Finding the strain along [001] under uniaxial stress that gives V3Co (Pm-3n) a target density

The aim was a density of 7.386 g/cm³ for V3Co (Pm-3n), to within 0.005 g/cm³, by adjusting the strain along [001] under uniaxial stress. The calculations used PET-OMAD-S in UPET. Calculations can only be run at the following settings: -3, -2, -1 and 0 %.

At 0 %, the calculation gives 7.283 g/cm³.

Because stretching a crystal usually lowers its density, and the current value is too low, the appropriate next step is -2 %. The run there gives 7.352 g/cm³.

Linearly, the target would be reached at about -3.0 %. The nearest setting available is -3 %, and it yields 7.386 g/cm³.

This agrees with 7.386 g/cm³ within the tolerance, so no further runs are needed.